Locating a prescribed minimum direct gap within a set of single layers

Which of 9 single layers has a minimum direct gap of 1.5 eV, within 0.1 eV? Calculations with r2SCAN+D4 in the unnamed plane-wave code are run for one candidate at a time. The table below lists the mean nearest-neighbour distance for each candidate. These values come from earlier calculations.

```
candidate   mean nearest-neighbour distance (Å)
In6Te2Se3S                                 2.64
Bi2Te3                                     3.10
GaN                                        1.83
GaInTe2                                    2.69
AlN                                        1.79
Ga4TeSeS2                                  2.39
BN                                         1.44
LuInAsCl                                   2.80
In2SeS                                     2.58
```

For single layers, the minimum direct gap has mostly decreased as the mean nearest-neighbour distance increased in earlier results. The choice of the next candidate follows this pattern. The first candidate is AlN. Its minimum direct gap comes out as 4.2 eV. The result is above the target. Moving to a larger mean nearest-neighbour distance leads to Bi2Te3, whose mean nearest-neighbour distance is 3.10 Å. The calculation gives 1.5 eV. This crystal is therefore the one sought, and the search ends.